For Ba2SrSi6N2O12 (P3), which pressure gives a lattice parameter a of 7.423 Å, within 0.010 Å? We answer this with calculations in VASP 6.6.1, using r2SCAN. Calculations can be run only at the following settings: 0, 3, 6 and 12 GPa.

A first calculation at 12 GPa yields 7.279 Å. The value so far is too low. Since pressure usually shortens the lattice parameters, the next setting to try is 3 GPa, which gives 7.423 Å. The value lies inside the tolerance, so the search finishes with two runs.